# Search among crystals that contain germanium for a given longitudinal speed of sound

Among 8 crystals that contain germanium, a crystal with a longitudinal speed of sound of 4.297 km/s, within 0.200 km/s, was sought. Candidates were calculated one after another with PET-MAD-S 1.6+D3(BJ) in UPET. Values of the volume per atom, taken from earlier calculations, were available for all candidates and are listed below.

```
candidate      structure  volume per atom (Å³)
Mg2GeSnN4             Pc                 12.73
ZnGeN2               R3m                 11.39
Si3Ge3N8              R3                 10.28
HfSi4GeN8          F-43m                  9.22
Zn2GeSe2S2          Fmm2                 22.36
SiGe5N8            F-43m                  9.49
Ti2PdPtSiGe        P-4m2                 16.79
Zn4Ge2SnPbAs8         C2                 23.80
```

Earlier results for crystals that contain germanium had shown that those with a larger volume per atom mostly had a lower longitudinal speed of sound. This guided the choice of candidates.

1. The search started with Si3Ge3N8, for which the result was 9.428 km/s.
2. The value lay above the target. Zn4Ge2SnPbAs8, with a larger volume per atom of 23.80 Å³, was calculated next and gave 4.337 km/s.

With this result, the crystal that had been sought was found after two runs.